Among 11 films that contain aluminium, we look for an electron affinity of 3.67 eV. A deviation of up to 0.04 eV is accepted. Candidates are calculated one by one with PBE, using Quantum ESPRESSO.

Here is the band gap for each candidate, taken from earlier calculations.

```
candidate            crystal structure                     film  band gap (eV)
Al3Ga3Bi2SbAs3(010)                 Cm                    6.4 Å           0.17
Al2In2AsP3(11-20)                    –   8 Å, As at the surface           1.46
AlIn2As3(11-20)                   P3m1                    4.3 Å           1.69
Ga3AlN4(10-10)                       –  11 Å, Al at the surface           1.62
AlGaSbAs(11-20)                   P3m1                   10.6 Å           0.94
AlGaInP3(010)                       Cm                    6.0 Å           0.67
YAl3N4(100)                       C2/m                   19.8 Å           1.17
AlB2SbP2(11-20)                   P3m1                    7.2 Å           0.35
AlGaAg2O4(11-20)                 P-3m1                    6.0 Å           1.27
Al2GaP3(100)                     I-4m2                    7.8 Å           1.38
Al2Ga2PN3(110)                    Fmm2                    4.8 Å           1.02
```

Earlier results for films that contain aluminium give a useful rule. A larger band gap mostly comes with a smaller electron affinity. So the band gap guides the choice.

1. The first candidate is AlB2SbP2(11-20). Its electron affinity comes out at 4.54 eV.
2. Since the result is too high, we choose a crystal with a larger band gap. This is Al2Ga2PN3(110), at 1.02 eV. Its result is 3.65 eV.

The result is within the tolerance of the target. We have found the crystal.